**Finding among crystals that contain nickel a crystal with a given density**

Which of 10 crystals that contain nickel has a density of 6.7 g/cm³, within 0.2 g/cm³? The density is calculated for one candidate at a time with PBEsol in VASP.

The following table gives the mean atomic mass of every candidate, which is known in advance.

| candidate | structure | mean atomic mass (u) |
|---|---|---|
| CaNiO2 | P4/mmm | 33 |
| Ni3N4 | Fd-3m | 33 |
| Cd3Ni | Cu3Au type | 99 |
| Zn4Ni3 | C2/m | 63 |
| La2NiP2Se | P-6m2 | 80 |
| ZrNiSi | Pnma | 59 |
| Co2NiCuSn2 | Immm | 80 |
| NiSn | CsCl type | 89 |
| Al3CoNiPt | P4mm | 66 |
| CoNi5Cu2 | Pm | 60 |

The choice of candidates is guided by earlier results for crystals that contain nickel: there, a higher mean atomic mass mostly comes with a higher density. For the first candidate, NiSn, the calculation gives 9.4 g/cm³. The last result exceeds the target, so CoNi5Cu2 is calculated next, with a lower mean atomic mass of 60 u. It gives 9.4 g/cm³. Because the value is too high, the search turns to CaNiO2, which has a lower mean atomic mass (33 u). The calculation gives 4.9 g/cm³. Because the value is too low, the search turns to ZrNiSi, which has a higher mean atomic mass (59 u). The calculation gives 6.7 g/cm³. With this result inside the tolerance, the crystal is identified, and the workflow stops after four runs.